## PtS2 (CdI2 type): band gap against number of layers

Which number of layers brings the band gap of PtS2 (CdI2 type) to 0.705 eV? We accept results within 0.050 eV. Each run is done with CP2K at the PBE level. Structure relaxation was done separately, with rev-vdW-DF2. The list of possible settings is fixed: 1, 2, 3 and 4 layers. Runs at other settings are not possible.

At 2 layers, the first calculation gives 0.901 eV.

Too high so far. We do not yet know which way to move, so we test 4 layers. This gives 0.590 eV.

The runs at 2 layers and 4 layers lie on either side of the target. A run at 3 layers, between them, gives 0.712 eV.

This value is close enough to the target of 0.705 eV. The search took three runs.